Screening crystals that contain arsenic for a target band gap

The aim here is to find which of 11 crystals that contain arsenic has a band gap of 1.76 eV within 0.04 eV, calculating the band gap with PBE0@PBE in GPAW for one candidate at a time. The geometries were taken from an earlier relaxation with LDA.

Each candidate's mean atomic mass, available before the search, appears in the table below.

```
candidate    structure  mean atomic mass (u)
Al3AsP2           P3m1                  36.3
Ga2AsP             R3m                  61.3
Al4GaAs5          Imm2                  55.2
Al2InBAs4           Pm                  59.9
YZn3As2P         P-6m2                  66.6
Ga3AlAs4            Pm                  67.0
AlIn2SbAs2        Imm2                  88.0
CsZnBAs2O8         P-1                  37.5
Li2SnBiAsS6         P3                  55.4
Al2AsP           P-4m2                  40.0
AlGaSbAs           R3m                  73.3
```

Since earlier results for crystals that contain arsenic mostly pair a higher mean atomic mass with a smaller band gap, candidates were chosen with this in mind.

Starting with AlIn2SbAs2, the calculation yields 1.33 eV.

As the result falls short of the target, Ga3AlAs4, with a lower mean atomic mass of 67.0 u, is calculated next and gives 2.16 eV.

A straight line through the last two results puts the target at a mean atomic mass of about 77.1 u. Of the candidates left, AlGaSbAs comes nearest, at 73.3 u, and it gives 1.78 eV.

This is the crystal that was sought, and the search ends here.